Aim: find the biaxial strain in the (0001) plane at which the density of WMoSe2S2 (P-6m2) reaches 7.079 g/cm³, within 0.020 g/cm³. Calculations with MACE-MPA-0+D3(BJ) in MACE 0.3.16 answer this. Calculations can be done at 0, +1.2, +2.4 and +3.6 % and at no other setting.

First run at 0 %. Result: 7.219 g/cm³. The value so far is too high. Since stretching a crystal usually lowers its density, the next setting is +2.4 %. It gives 6.951 g/cm³. Drawing a straight line through the last two results points to about +1.3 %. The next run is at +1.2 %, the nearest possible. It gives 7.087 g/cm³. The result is close enough to the target. No further run is needed.